We look for a minimum direct gap of 4.38 eV, within 0.10 eV, among 12 crystals of space group I-4. Each candidate is calculated separately. The method is r2SCAN, the program GPAW 26.7.0.

Below is the volume per atom of each candidate, as found in earlier calculations.

| candidate | volume per atom (Å³) |
|---|---|
| GeSnSe4 | 30.202 |
| ZnIn2Se4 | 27.300 |
| Al2CdS4 | 22.726 |
| ZnCu2SiS4 | 18.000 |
| LiAl2AgTe4 | 30.383 |
| Ga2CdSe4 | 26.090 |
| InCu2BS4 | 17.533 |
| LiGaHg2Te4 | 32.451 |
| Hg2GeSe4 | 27.237 |
| SnSiO4 | 17.827 |
| BaCaZrHfO6 | 13.866 |
| Al2HgS4 | 22.873 |

For crystals of space group I-4, earlier results link volume per atom and minimum direct gap. Where the volume per atom is larger, the minimum direct gap is mostly smaller. This helps us pick candidates.

Our first choice is Ga2CdSe4. The calculated minimum direct gap is 1.95 eV.

The value is below the target. Next comes BaCaZrHfO6, whose volume per atom is smaller at 13.866 Å³. The result is 4.43 eV.

The result is close enough to 4.38 eV, and the search stops here.